Using the share of S replaced by Se to bring the band gap of TaCu3S4 (P-43m) to a wanted value

Problem: at which share of S replaced by Se does the band gap of TaCu3S4 (P-43m) reach 1.811 eV, within 0.020 eV? We answer this with PBE calculations in GPAW with local orbitals. Structural relaxation was not part of these runs: it had been done before with PBEsol. Calculations are available only at the following settings: 0, 25, 50, 75 and 100 %.

We begin at 100 % and obtain 1.572 eV. Here the first result is too low, and it came from an extreme setting. That leaves settings on one side only. Taking 50 % next, we obtain 1.677 eV. The last step helped but did not go far enough. At 25 % the result is 1.800 eV. Since this result is within the tolerance of the target, no further run is needed.